A search among films with (110) faces for a crystal with a given electron affinity

The question is which of 12 films with (110) faces has an electron affinity of 3.40 eV, within 0.10 eV. We calculate the electron affinity for one candidate at a time, with r2SCAN in VASP. Before these calculations, all structures were relaxed with PBE.

Previous calculations provide the band gap of all candidates, and we summarise them in the table that follows.

```json
[
  {"candidate": "Mg3Zn2O5(110)", "crystal structure": "I4/mmm", "film": "4.3 Å", "band gap (eV)": 2.61},
  {"candidate": "ScAlN2(110)", "crystal structure": "P4/mmm", "film": "6.5 Å", "band gap (eV)": 1.67},
  {"candidate": "HfSiO4(110)", "crystal structure": "I4_1/amd", "film": "7.0 Å", "band gap (eV)": 4.74},
  {"candidate": "InAgS2(110)", "crystal structure": "I-42d", "film": "6.3 Å", "band gap (eV)": 1.80},
  {"candidate": "Ta2O5(110)", "crystal structure": "Cmmm", "film": "14.9 Å", "band gap (eV)": 2.71},
  {"candidate": "InSb(110)", "crystal structure": "zinc blende", "film": "14.1 Å", "band gap (eV)": 0.68},
  {"candidate": "SnSiO4(110)", "crystal structure": "I4_1/amd", "film": "11.6 Å", "band gap (eV)": 2.31},
  {"candidate": "ZnS(110)", "crystal structure": "zinc blende", "film": "7.7 Å", "band gap (eV)": 2.92},
  {"candidate": "SiS2(110)", "crystal structure": "–", "film": "10 Å, S at the surface", "band gap (eV)": 2.77},
  {"candidate": "CdPdO2(110)", "crystal structure": "Pmna", "film": "5.3 Å", "band gap (eV)": 0.95},
  {"candidate": "KI(110)", "crystal structure": "CsCl type", "film": "12.3 Å", "band gap (eV)": 3.76},
  {"candidate": "K2IBr(110)", "crystal structure": "P4/mmm", "film": "14.8 Å", "band gap (eV)": 4.01}
]
```

To guide the choice, we rely on a trend seen in earlier results for films with (110) faces: where the band gap is larger, the electron affinity is mostly smaller. We start with SnSiO4(110) and obtain an electron affinity of 6.00 eV. Too high. The next candidate should have a larger band gap, so we take HfSiO4(110), whose band gap is 4.74 eV. Result: 3.49 eV. This crystal is therefore the one we were looking for, and the search ends after two runs.